The aim is to find the biaxial strain in the (11-20) plane at which the band gap of GaN (wurtzite) reaches 2.4 eV, within 0.1 eV. This is determined by calculations with G0W0@PBE in VASP 6.6.1. All structures were relaxed beforehand with PBE, and these geometries were kept for the present calculations. No settings other than -1.2, 0, +1.2 and +2.4 % are accessible in the calculations.

The search was started at 0 %, where a value of 2.8 eV was obtained. A value above the target was obtained, and one run alone gives no direction, so +1.2 % was tried next, with the result 2.6 eV. From a straight line through the last two points, the target is expected at approximately +2.4 %, so the nearest available setting, +2.4 %, was used next, giving 2.4 eV. With 2.4 eV at +2.4 %, the target is met, and the search ends after three runs.